At what biaxial strain in the (0001) plane does the mean nearest-neighbour distance of Zr4Al3 (P6/mmm) reach 2.7588 Å, within 0.0030 Å? Calculations with PBEsol in SIESTA are used to answer this. Calculations are available only at -2.4, -1.2, 0, +1.2 and +2.4 %.

The search begins at -2.4 %, with a result of 2.7416 Å.

It is known that stretching a crystal usually moves its atoms apart. With the value so far too low, the search moves to 0 %, which yields 2.7745 Å.

Drawing a straight line through the last two results gives about -1.1 % for the target. We use -1.2 %, the nearest available setting, and obtain 2.7608 Å.

This meets the target of 2.7588 Å within the tolerance, and no further runs are needed.